We search 17 films that contain aluminium for a work function of 4.035 eV, within 0.060 eV. Candidates are calculated one by one with PBEsol in GPAW. The table below shows the mean nearest-neighbour distance of each candidate, as found in earlier calculations.

```
candidate         crystal structure                     film  mean nearest-neighbour distance (Å)
BaAl4(100)                   I4/mmm                    9.1 Å                               2.8353
TaAlGe(0001)                      –   9 Å, Al at the surface                               2.6359
Al2CoNi(110)                 P4/mmm                    6.0 Å                               2.4260
AlCo2Ir(010)                   Immm                    8.2 Å                               2.4552
Zn2Al2In(010)                     –  14 Å, In at the surface                               2.7552
AlNiCu(11-20)                  P3m1                    4.0 Å                               2.4047
Al2CuRh(110)                 P4/mmm                    4.2 Å                               2.5506
AlCu(11-20)                    R-3m                    8.3 Å                               2.5413
Al4CuRu(11-20)                 R-3m                    6.1 Å                               2.4631
AlB2Sb2As(11-20)               P3m1                    5.7 Å                               2.2048
TiAl3(100)                   I4/mmm                    3.8 Å                               2.6906
AlNi(11-20)                    R-3m                    4.1 Å                               2.4398
AlCoRu(001)                    Cmcm                    6.4 Å                               2.4360
Al2WMoSi2(100)                    –   8 Å, Al at the surface                               2.5918
Ba3Al2Si2(010)                 Immm                    7.5 Å                               2.8957
Al4RuOs(110)                   C2/m                    8.8 Å                               2.5404
SrAlGa(11-20)                 P-6m2                    8.7 Å                               2.8200
```

Among films that contain aluminium, those with a larger mean nearest-neighbour distance mostly have a smaller work function, according to earlier results. The search follows this.

The first candidate is SrAlGa(11-20). Its work function comes out as 3.606 eV. The result falls short of the target, so a smaller mean nearest-neighbour distance is needed. TaAlGe(0001) has 2.6359 Å and gives 4.239 eV. Assuming a straight line through the last two results, the target lies at a mean nearest-neighbour distance of about 2.6952 Å. We pick TiAl3(100), whose mean nearest-neighbour distance of 2.6906 Å is closest, and get 4.302 eV. With TiAl3(100), the value moved away from the target. So the mean nearest-neighbour distance does not settle the result by itself. We keep searching. We need to come down, so we choose Zn2Al2In(010), whose mean nearest-neighbour distance is larger, at 2.7552 Å. This gives 4.034 eV. That matches the target of 4.035 eV. The search ends here.